Searching crystals that contain sulfur for a target Debye temperature

There are 16 crystals that contain sulfur to choose from. We want a Debye temperature of 307.99 K, with a tolerance of 5.00 K. LAMMPS 22 Jul 2025 computes one candidate at a time with Stillinger-Weber.

We already know the mean atomic mass of every candidate. The table lists these values.

| candidate | mean atomic mass (u) |
|---|---|
| Cd5Te2SeS2 (R3m) | 96 |
| Hg4Se3S (P3m1) | 134 |
| Cd3Hg3TeS5 (P3m1) | 102 |
| Cd4Te2SeS (P3m1) | 102 |
| Zn6TeSe3S2 (P3m1) | 68 |
| Hg4Te3S (Pmm2) | 152 |
| Zn2Cd2TeSeS2 (P-42_1m) | 78 |
| Zn2HgS3 (I-4m2) | 71 |
| ZnHg2SeS2 (Cm) | 102 |
| Cd5Hg3SeS7 (P3m1) | 92 |
| ZnHg2S3 (I-4m2) | 94 |
| Zn3Cd2TeS4 (R3m) | 68 |
| Zn2Cd4Te3S3 (C2) | 88 |
| Cd5HgSe2S4 (P3m1) | 87 |
| Cd5HgSeS5 (Cm) | 83 |
| Cd2SeS (R3m) | 84 |

We limit the rule to crystals that contain sulfur. For these, earlier results show that a higher mean atomic mass mostly means a lower Debye temperature. The next candidate is chosen accordingly.

1. First candidate: Cd2SeS, with a Debye temperature of 288.90 K.
2. The value falls short of the target. We pick a lower mean atomic mass. Zn2Cd2TeSeS2 has 78 u and yields 286.07 K.
3. Zn2Cd2TeSeS2 did not behave as expected. Its value moved away from the target. The mean atomic mass alone does not decide the result. We continue. To bring the value up, the next candidate is Zn6TeSe3S2, whose mean atomic mass is lower at 68 u. The result is 306.64 K.

This crystal is the one we were looking for. The search ends.